Finding the pressure that gives MnTe (I-4m2) the right volume per atom

At what pressure does MnTe (I-4m2) arrive at a volume per atom of 26.1 Å³, give or take 0.3 Å³? The search below answers this with PBEsol calculations in VASP. Runs are available at 0, 1.5, 3 and 6 GPa and at no other settings.

At 1.5 GPa, the opening run comes out at 28.0 Å³. So far the result is too high. Physics offers a guide here: pressure lowers the volume per atom. Following that hint, the next run uses 3 GPa and yields 27.1 Å³. A linear estimate from the last two runs points to roughly 4.7 GPa, so the next run uses the nearest available setting, 6 GPa, and yields 25.6 Å³. In the end no setting hits the mark. The neighbouring settings 3 GPa and 6 GPa give results that bracket the target of 26.1 Å³, yet neither falls within the tolerance. The closer of the two is 6 GPa, at 25.6 Å³, and a straight line between the two results would reach the target at roughly 5.0 GPa.